This search finds the biaxial strain in the (0001) plane that brings the mean nearest-neighbour distance of MoN (NiAs type) to 2.1615 Å, with a tolerance of 0.0007 Å. All runs were done with PBEsol in Quantum ESPRESSO 7.5. Only the settings -0.5, 0, +0.5 and +1 % can be used here, so any value in between has to be judged from these runs.

Starting at -0.5 %, we obtain 2.1534 Å. The current value is too low, and stretching a crystal usually moves its atoms apart. This points to 0 % as the next setting. The run gives 2.1567 Å.

A linear estimate from the last two runs puts the target near +0.73 %. We run at +0.5 %, the closest available setting, and get 2.1601 Å. Since the last step moved toward the target without reaching it, we go further, to +1 %, and obtain 2.1637 Å. Neither +0.5 % nor +1 % gives a result within the tolerance, although the target of 2.1615 Å falls between them and no setting lies in between. The nearer one is +0.5 %, with 2.1601 Å. Linear interpolation suggests the target would be reached at about +0.69 %.